## HfO2 (P2_1/c): formation energy controlled by share of Hf replaced by Zr

We sought the share of Hf replaced by Zr at which the formation energy of HfO2 (P2_1/c) reaches -3.5333 eV/atom within 0.0050 eV/atom, using PBEsol calculations in Quantum ESPRESSO. Calculations are available only at the following settings: 0, 25, 50, 75 and 100 %.

The search started at 50 % with a result of -3.5817 eV/atom. As the result lies below the target and a single run does not indicate which way to proceed, we tried 25 %, which gives -3.6069 eV/atom. The straight line through the last two points meets the target at roughly 98 %. We therefore ran 100 %, the nearest available setting, and obtained -3.5328 eV/atom. With the target of -3.5333 eV/atom reproduced within the tolerance, the search is complete.

The following table gathers the runs described above, arranged in the order in which they were made.

```
share replaced (%)  formation energy (eV/atom)
50                                     -3.5817
25                                     -3.6069
100                                    -3.5328
```